Finding the pressure that gives H4C8N (P-1) a desired maximum zone-centre phonon frequency without LO shift

We ask at which pressure the maximum zone-centre phonon frequency without LO shift of H4C8N (P-1) reaches 3136.27 cm⁻¹, within 2.00 cm⁻¹, and answer this with rVV10 calculations in the unnamed code. Runs are available at 0, 1, 2 and 3 GPa and at no other settings.

At 0 GPa, the starting point, the result is 3124.04 cm⁻¹. Because the first run was already at a limit of the range and came out too low, the remaining choices all fall on one side. 1 GPa was next in line and produced 3136.07 cm⁻¹. That result lies within the tolerance, and no further runs were needed. The search took two runs in total.